Exercise: at which biaxial strain in the (001) plane does the density of WMoSe2S2 (Pm) reach 7.039 g/cm³, within 0.020 g/cm³? Calculations with MACE-MPA-0+D3(BJ) in MACE answer this. We may compute the crystal at -1.5, 0, +1.5 and +3 % and at no other setting.

At 0 %, the first run gives 7.347 g/cm³. So far the result is too high, and stretching a crystal usually lowers its density. This points to +1.5 %, which gives 7.190 g/cm³. By a straight line through the last two runs, the target lies at about +2.9 %. Running +3 %, the closest available, yields 7.037 g/cm³. Close enough to 7.039 g/cm³, within the tolerance. Done.